## Which of the crystals that contain molybdenum has the wanted formation energy

Using PBE+D3(BJ) in GPAW, we calculate the formation energy of 9 crystals that contain molybdenum one by one until one reaches −0.7689 eV/atom, within 0.0200 eV/atom.

Earlier calculations give the mean nearest-neighbour distance for every candidate, as listed below.

| candidate | structure | mean nearest-neighbour distance (Å) |
|---|---|---|
| WMoTe2S2 | Cm | 2.5115 |
| NbReMo2S8 | P3m1 | 2.4116 |
| Mo4Te3Se5 | P3m1 | 2.5762 |
| VMoSe3S | P3m1 | 2.4603 |
| NbMoSe4 | Pmma | 2.5465 |
| TaWMo2S8 | P-6m2 | 2.4184 |
| WMoTeSe2S | Pm | 2.5185 |
| Ta2Mo2O11 | R-3m | 1.8083 |
| Mo2SeS3 | P-3m1 | 2.4216 |

Within crystals that contain molybdenum, the formation energy has mostly been higher where the mean nearest-neighbour distance is larger, according to earlier results. This rule, limited to crystals that contain molybdenum, steers the choice of candidates. The first calculation, for NbReMo2S8, gives a formation energy of −0.9045 eV/atom. Since the result lies below the target, we turn to a crystal with a larger mean nearest-neighbour distance. This is VMoSe3S, at 2.4603 Å, and it gives −0.7654 eV/atom. This is close enough to −0.7689 eV/atom, so this crystal is the answer to the search.